This part looks for a crystal among 14 crystals that contain antimony whose band gap is 0.434 eV, with a tolerance of 0.050 eV. Candidates are calculated one after the other with TPSS, using VASP. For each candidate, the formation energy has been calculated before, and the values are given in the table below.

```
candidate       structure  formation energy (eV/atom)
VFeSb        half-Heusler                     -0.1791
AlGaIn4Sb6             Cm                     -0.0762
InSb          zinc blende                     -0.0704
Cs2Mg2SbP            P4mm                     -0.6316
Cs3SbAsI9            P3m1                     -0.9774
AlSb             wurtzite                     -0.1257
BiSb            NiAs type                      0.0784
K2GeSnSb2            P3m1                     -0.3076
Al2GaInSb4          I-42m                     -0.1095
B6Sb5As              P3m1                      0.3522
Al2Ga3InSb6          P3m1                     -0.0978
MgSnSbP        I2_12_12_1                     -0.2240
AlSb            rock salt                      0.0560
CuSbF4               R-3m                     -1.6455
```

Among crystals that contain antimony, the band gap has mostly been found to decrease as the formation energy becomes higher in earlier results, so this helped decide which candidate to try next.

BiSb is calculated first, with a result of 0.000 eV. This is too low, so the next candidate has a lower formation energy: MgSnSbP, with -0.2240 eV/atom. It gives 0.529 eV. The last two results give a straight line. The target lies at a formation energy of about -0.1697 eV/atom. Of the candidates left, VFeSb is closest (-0.1791 eV/atom). It gives 0.446 eV. This is within the tolerance of the target, so this crystal is the one that was looked for.